At what share of P replaced by As does Al2PN (P3m1) have a lattice parameter a of 3.4810 Å, within 0.0040 Å? LDA runs in CP2K 2026.2 are used to find out. At 0, 33.3, 66.7 and 100 % a run is possible, and at no other setting.

The first run, at 100 %, gives 3.4929 Å. Already at an end of the range, the first run gave a value that is too high. That leaves settings on one side only. Next is 66.7 %, which gives 3.4738 Å. With 66.7 % and 100 % adjacent and the target of 3.4810 Å between their results, the search can go no further. Each misses the tolerance. The closer one is 66.7 %, giving 3.4738 Å. A line through both results meets the target at about 79 %.